The question here is which of 8 crystals of space group P-62m reaches a maximum zone-centre phonon frequency without LO shift of 348 cm⁻¹, within 5 cm⁻¹. Candidates are calculated one after the other with HSE06, using the unnamed plane-wave code.

Listed below is the bulk modulus for each candidate, known from calculations carried out earlier.

| candidate | bulk modulus (GPa) |
|---|---|
| Ta6As5P | 196.2 |
| Zr3Al3Cu2Pt | 139.8 |
| TaMoSi | 252.2 |
| Zr3Al3Cu2Rh | 135.7 |
| Zr3Al3Cu2Pd | 134.2 |
| Zr3Al3NiCu2 | 133.4 |
| NbMoSi | 240.8 |
| HfMoSi | 194.5 |

The choice of candidates is guided by earlier results for crystals of space group P-62m. In these, a higher bulk modulus has mostly come with a higher maximum zone-centre phonon frequency without LO shift.

1. First, Zr3Al3Cu2Pd is calculated. Its maximum zone-centre phonon frequency without LO shift is 339 cm⁻¹.
2. Too low, so the next choice is Zr3Al3Cu2Pt, whose bulk modulus is higher (139.8 GPa). The result is 352 cm⁻¹.

This is the crystal that was looked for, found after two runs.